**Mean nearest-neighbour distance of Cu3SbP (P-6m2) as a function of pressure**

This search uses PBEsol in GPAW to find out at which pressure the mean nearest-neighbour distance of Cu3SbP (P-6m2) comes to 2.22 Å, within 0.01 Å. For this, the options are 0, 5, 10 and 15 GPa, with nothing outside that list.

We start at 0 GPa, which gives 2.27 Å. 5 GPa comes next, because the value is too high and pressure usually brings the atoms closer together. This run gives 2.24 Å. A straight line through the last two runs reaches the target at about 8.3 GPa. The nearest available setting is 10 GPa, which gives 2.21 Å. Close enough to 2.22 Å, so no further runs are needed.